Calculations with PBEsol in the unnamed code are used to identify which of 11 crystals of the NiAs type reaches a shear modulus of 48 GPa, within 2 GPa. The candidates are treated one at a time.

Each candidate's volume per atom is known from earlier work of this kind and is shown in the following table.

```
candidate  volume per atom (Å³)
ZrC                       12.71
PaN                       14.87
PdSe                      17.83
LaI                       31.30
SmY                       32.18
AuSi                      17.63
NiSb                      16.82
PdSi                      15.37
NiSe                      14.71
InI                       39.46
ZnCu                      12.36
```

For crystals of the NiAs type, earlier work suggests a general tendency: where the volume per atom is larger, the shear modulus is mostly lower. The search makes use of this. The search starts with SmY, which gives 18 GPa. Too low, then. Moving to a smaller volume per atom leads to LaI (31.30 Å³), for which the calculation returns 36 GPa. Since the value is too low, the next candidate should have a smaller volume per atom. PdSe, with 17.83 Å³, gives 11 GPa. Here the rule of thumb fails: PdSe moves the result away from the target, showing that the volume per atom does not tell the whole story. The search carries on. With the value below the target, ZnCu is chosen for its smaller volume per atom of 12.36 Å³. Its result is 49 GPa. The result identifies this crystal as the one sought, which concludes the search.